**Selecting from crystals of space group P6_3/mmc by density**

Which of 11 crystals of space group P6_3/mmc has a density of 11.7 g/cm³, within 0.4 g/cm³? The density is calculated with PBEsol in GPAW, one candidate at a time. For all candidates the mean atomic mass is known beforehand:

```
candidate,mean atomic mass (u)
SrAgAs,90.14
TaPbS2,113.07
NiSi,43.39
Hf2InC,120.95
Au2Bi,200.97
HfTi3,80.52
ZrBeSi,42.77
Ta3Sn,165.39
Cs3CuS,98.87
Co2Ge,63.50
CsScBr3,83.52
```

In earlier results for crystals of space group P6_3/mmc, mean atomic mass and density mostly rise together, a higher mean atomic mass coming with a higher density. The next candidate is chosen accordingly.

1. The first result, for HfTi3, is 7.4 g/cm³.
2. The value is too low, so Hf2InC is tried next for its higher mean atomic mass of 120.95 u. It gives 11.6 g/cm³.

That meets the target of 11.7 g/cm³, and the search stops after two runs.